From a set of 14 crystals that contain oxygen, a crystal with a Young's modulus of 295.1 GPa (tolerance 9.0 GPa) is sought. The calculations are carried out with PBEsol in VASP 6.6.1, for one candidate at a time.

The table below shows the formation energy of each candidate, as obtained in earlier calculations.

| candidate | formation energy (eV/atom) |
|---|---|
| AlGaIn2O6 (P-6m2) | -2.101 |
| HfSiSn2O8 (Cmmm) | -2.412 |
| CaMgO2 (R-3m) | -2.865 |
| Hf2SiSnO8 (I-4m2) | -2.857 |
| HfGeO4 (P-42_1m) | -2.632 |
| AlGa2InO6 (P-3m1) | -2.083 |
| Si2CO6 (C2) | -2.231 |
| Sr3VO4 (Pm-3m) | -2.320 |
| BaCaAlRuO6 (F-43m) | -2.385 |
| K4SnO4 (P-43m) | -1.361 |
| HfZn2SiO6 (R3) | -2.468 |
| Na3InCo2O6 (C2/m) | -1.440 |
| CaZn2O3 (I-4m2) | -1.905 |
| LuYAl2O6 (P4/mmm) | -3.312 |

For crystals that contain oxygen, previous results show a tendency for the Young's modulus to be lower where the formation energy is higher. This is used to guide the search.

Calculated first, Na3InCo2O6 gives a Young's modulus of 179.4 GPa. With the value too low, AlGaIn2O6 is chosen next for its lower formation energy of -2.101 eV/atom. The calculation returns 218.1 GPa. Too low. The search turns to HfZn2SiO6, whose formation energy of -2.468 eV/atom is lower, and finds 282.0 GPa. The straight line defined by the last two results meets the target at a formation energy of approximately -2.543 eV/atom. The next calculation is therefore for HfGeO4, whose formation energy of -2.632 eV/atom is the closest available, and it gives 296.0 GPa. The deviation from the target is within the tolerance, which identifies this crystal as the one sought.